Question: at which share of P replaced by As does the density of AlP (zinc blende) reach 2.36 g/cm³, within 0.07 g/cm³? We answer it with calculations using PET-MAD-S 1.6+D3(BJ) in UPET. The available settings are 0, 25, 50, 75 and 100 %. There are no runs at any other setting.

The first calculation, at 50 %, yields 3.10 g/cm³. That is too high, and one run does not tell us which way to go. So a second run at 100 %: it gives 3.75 g/cm³. Moving that way made it worse, so 25 % next, on the other side. Result: 2.75 g/cm³. The last step helped but fell short, so 0 % next. It gives 2.38 g/cm³. Inside the tolerance. The search finishes after four runs.